At which pressure does the volume per atom of Ta4PtSnC4 (P3m1) equal 15.53 Å³, within 0.02 Å³? PET-MAD-S 1.6 calculations in UPET 0.3.1 are used to answer this. Runs are available at 0, 1.5, 3 and 4.5 GPa and at no intermediate or further settings.

A first run at 0 GPa results in 15.81 Å³. It is known that pressure lowers the volume per atom. With the current value too high, this points to 3 GPa as the next setting. The run gave 15.53 Å³. This is sufficiently close to the target of 15.53 Å³, so the search ends after two runs.